Finding the strain along [001] under uniaxial stress that gives W5Mo3N8 (C2/m) a chosen density

Our question concerns W5Mo3N8 (C2/m): which strain along [001] under uniaxial stress yields a density of 13.53 g/cm³ within 0.02 g/cm³? We proceed by running PBE calculations in VASP. Since calculations could be done at -2.4, -1.2, 0, +1.2 and +2.4 % only, the question must be answered among these values.

The first run, at 0 %, gives 13.45 g/cm³. The value so far is too low. Since stretching a crystal usually lowers its density, the next setting to try is −1.2 %, which gives 13.52 g/cm³. Since this is within the tolerance of the target value, the search is complete after two runs.